## The Young's modulus of crystals of space group P4/mmm and a search for a chosen value

The question here was which of the 14 crystals of space group P4/mmm reaches a Young's modulus of 51 GPa to within 8 GPa. I used SevenNet-l3i5 in SevenNet and calculated the candidates one after the other. The table below lists the mean nearest-neighbour distance of each candidate, taken from earlier calculations.

```
candidate  mean nearest-neighbour distance (Å)
NaEuTl2                                  3.359
TiVN2                                    2.094
Ba2ZrRuO6                                2.216
HfCrN2                                   2.188
Ba2ScTaO6                                2.191
FeCo2Ni                                  2.403
BaSn2PbO6                                2.245
NaLaTa2O6                                2.176
Ni3RuSi8                                 2.352
ScAlAs2                                  2.701
NaEuCd2                                  3.378
NiPt2Sn                                  2.806
CaSnPb2                                  3.470
BaCa4Si3                                 2.990
```

For crystals of space group P4/mmm, earlier results suggest that the Young's modulus is mostly lower when the mean nearest-neighbour distance is larger. I used this rule to pick candidates.

1. I started with ScAlAs2, which gave 79 GPa.
2. This was too high, so I chose a crystal with a larger mean nearest-neighbour distance next: NiPt2Sn, whose mean nearest-neighbour distance is 2.806 Å. It gave 139 GPa.
3. The result of NiPt2Sn went against the trend I had assumed, which means the mean nearest-neighbour distance does not explain everything. I continued with the remaining candidates. Since the result was above the target, I moved to a larger mean nearest-neighbour distance and tried NaEuTl2 (3.359 Å), which gave 23 GPa.
4. The value was too low. I therefore picked BaCa4Si3, with a smaller mean nearest-neighbour distance of 2.990 Å, and got 49 GPa.

I took this crystal as the answer, having made four runs.